Which of 14 films that contain silicon has an ionisation energy of 5.20 eV, within 0.10 eV? The ionisation energy is calculated with PBEsol in VASP, one candidate at a time. Structural relaxation preceded these calculations and was carried out with PBE. Values of band gap for all candidates are available from previous calculations:

```
candidate       crystal structure                    film  band gap (eV)
ZnSiAsP(11-20)                R3m                   7.8 Å          0.146
SiO2(110)                  C222_1                   8.8 Å          2.538
SiGe2C(11-20)                P3m1                   7.2 Å          0.174
LiSiNO(100)                Pca2_1                  13.1 Å          3.561
Si2GeSn(11-20)                R3m         8.2 Å, H-capped          1.046
Si2P2O(010)                Cmc2_1                  12.7 Å          0.982
SiGe(001)                    Pmma         5.6 Å, H-capped          1.820
Si3GeSn2(010)                  Cm         8.2 Å, H-capped          0.843
SiGe3Sn2(010)                  Cm         6.4 Å, H-capped          1.135
SnSiO4(010)                     –  10 Å, O at the surface          1.200
Li4SiGeS6(010)                 Cm                  11.8 Å          2.366
Mg2SiSnN4(100)                I-4                   4.7 Å          0.721
SiGe2Sn(110)                I-42d         6.3 Å, H-capped          1.170
Si5Ge2C(100)                  I-4                  10.5 Å          0.421
```

Earlier results for films that contain silicon show that a larger band gap mostly comes with a higher ionisation energy. This trend guides the choice of candidates.

1. For SiGe2Sn(110), the first candidate, the ionisation energy comes out as 4.69 eV.
2. The value lies below the target, so SiGe(001), whose band gap is larger at 1.820 eV, is calculated next. It gives 5.26 eV.

This matches the target within the tolerance, so this crystal is the one sought.